# Picking out a crystal of wanted minimum direct gap from crystals of four elements

Target: a minimum direct gap of 2.2 eV, within 0.1 eV, from a pool of 14 crystals of four elements. Each run covers one candidate, using LDA in GPAW. Each candidate's mean atomic mass is known beforehand and given below.

```
candidate    structure  mean atomic mass (u)
Mg2AlCuSe4       I-42m                  56.9
CaAgTeF         P4/nmm                  73.6
Sr2ZnWO6          I4/m                  52.0
Mg3Zn2Cd3S8         Pm                  49.8
BaSrTi2O6        Fm-3m                  41.7
Ba2InSbSe5      Cmc2_1                 100.7
Sr2LaNbO6         Amm2                  50.3
ScAlInN3          P3m1                  38.1
WSiGeO6             P2                  42.3
AlGaInP3          P3m1                  50.7
LiGeBO4            I-4                  22.1
MgZn3Cd2O6        P3m1                  45.1
Ge3TeSeS          P3m1                  76.1
YTaSi2O8         I-4m2                  37.8
```

For crystals of four elements, earlier results mostly pair a higher mean atomic mass with a smaller minimum direct gap. Candidates are picked with this in mind.

1. Starting from Mg3Zn2Cd3S8, the calculated minimum direct gap is 1.8 eV.
2. With the result too low, we turn to WSiGeO6, which has a lower mean atomic mass (42.3 u). Result: 0.8 eV.
3. The result of WSiGeO6 moved away from the target, against the rule of thumb, so mean atomic mass is not all that counts. The search continues. Since the result falls short, the next pick has a lower mean atomic mass: YTaSi2O8 at 37.8 u, yielding 3.7 eV.
4. Above target, so we choose a higher mean atomic mass. BaSrTi2O6 (41.7 u) gives 1.8 eV.
5. Too low. Moving to a lower mean atomic mass, we try ScAlInN3 (38.1 u) and get 2.2 eV.

Here the search ends, since this is the crystal that was looked for.